Target strain normal to the plane of MnCu2SnS4 (I-42m) and the corresponding biaxial strain in the (100) plane

Calculations with PET-OMat-S in UPET were used to find the biaxial strain in the (100) plane at which MnCu2SnS4 (I-42m) attains a strain normal to the plane of 0.95 %, within 0.20 %. No settings other than -1.5, -0.75, +0.75 and +1.5 % can be used in the calculations.

The first run, at +1.5 %, gave −2.02 %.

Because a crystal that is stretched in a plane usually gets thinner across it, a value that is too low indicates on which side the next setting should lie. Accordingly, −0.75 % was tried, with a result of 1.02 %.

This result is within the tolerance, so the search was concluded.

Between the runs, exactly 0.95 % is reached by interpolation at about −0.698 %.